**W3Mo5N8 (Cm): finding the biaxial strain in the (001) plane that gives the wanted in-plane stress**

The task: find the biaxial strain in the (001) plane at which W3Mo5N8 (Cm) has an in-plane stress of -4.06 GPa, within 0.90 GPa. We use PET-MAD-S 1.6 in UPET 0.3.1 for each run. Keep the available settings in mind. They are -2, -1, +1 and +2 %, and nothing in between.

We start at +1 %. The result is 4.29 GPa. The last value was too high. Since more stretching needs more tensile stress, the right move is toward -1 %. The result there is -4.57 GPa. The search ends here, after two runs, since this result meets the target within the tolerance. To hit exactly -4.06 GPa, interpolation between the runs suggests about -0.88 %.